Goal: find the biaxial strain in its plane at which the mean nearest-neighbour distance of MgCdCl4 (single layer) reaches 2.571 Å, within 0.001 Å. Calculated with PBE+D3(BJ) in VASP. The available settings are 0, +0.8, +1.6 and +3.2 %. Nothing in between can be run.

Started at 0 %. Result: 2.543 Å.

+1.6 % is next, because stretching a crystal usually moves its atoms apart and the value so far is too low. It gives 2.557 Å.

By a straight line through the last two points, the target lies at about +3.20 %. The run at +3.2 %, the closest setting available, gives 2.571 Å.

This is within the tolerance of the target. The search ends.